Task: find the thickness of a film with (10-10) faces at which the work function of Nb2N (P-31m) reaches 3.631 eV, within 0.010 eV. Calculations with PBEsol in the unnamed plane-wave code answer this. The available settings are 4.6, 9.1, 13.7 and 18.2 Å, and nothing in between can be run.

A first calculation at 18.2 Å returns 3.883 eV. Already at an end of the range, the first run gave a value that is too high. That leaves settings on one side only. Next is 9.1 Å, which gives 3.846 eV. The change helped but did not suffice. At 4.6 Å, further along, the value is 3.631 eV. That is within the tolerance of the target, so the search ends.